## Finding the biaxial strain in the (0001) plane that gives VWS4 (P-6m2) the wanted maximum atomic spin moment

Here the target is a maximum atomic spin moment of 0.503 μB for VWS4 (P-6m2), within 0.008 μB, and the quantity we vary is the biaxial strain in the (0001) plane. Calculations are done with PBE+D3(BJ) in GPAW 26.7.0. Keep in mind that calculations are available only at -3, -2, -1 and 0 %, so the answer has to be one of these settings.

We start at 0 % and obtain 0.672 μB. Result of the first run, at an extreme setting: too high. Settings on one side are therefore excluded, and -1 % is run next. It gives 0.636 μB. Since the last step helped but did not reach the target, we push on to -2 % and get 0.582 μB. Drawing a straight line through the last two results, we expect the target at about -3.5 %. The nearest setting we can use is -3 %, and it gives 0.507 μB. That is within the tolerance, which ends the search after four runs.